Dependence of the phonon-limited electron mobility at 300 K of BN (zinc blende) on the strain along [110] under uniaxial stress

Calculations with PBEsol, performed in Quantum ESPRESSO 7.5, are used to find the strain along [110] under uniaxial stress at which BN (zinc blende) has a phonon-limited electron mobility at 300 K of 1368 cm²/(V s), allowing a deviation of 10 cm²/(V s). The mobility also draws on other calculations: HSE06 bands from VASP, and GGA electron–phonon couplings from Quantum ESPRESSO. Calculations are available only at the settings -3, -2, -1 and 0 %.

The first run, at 0 %, gives 1139 cm²/(V s). The result of the first run, made at an end of the range, is too low. Only settings on one side are left, and -2 % comes next, giving 1308 cm²/(V s).

A linear estimate from the last two results places the target near -2.7 %. The closest setting that can be used is -3 %, and it yields 1370 cm²/(V s). This meets the target of 1368 cm²/(V s) within the tolerance, and the search concludes after three runs.

The complete sequence of runs is shown in the table that follows, from first to last.

| strain (%) | electron mobility at 300 K (cm²/(V s)) |
|---|---|
| 0 | 1139 |
| -2 | 1308 |
| -3 | 1370 |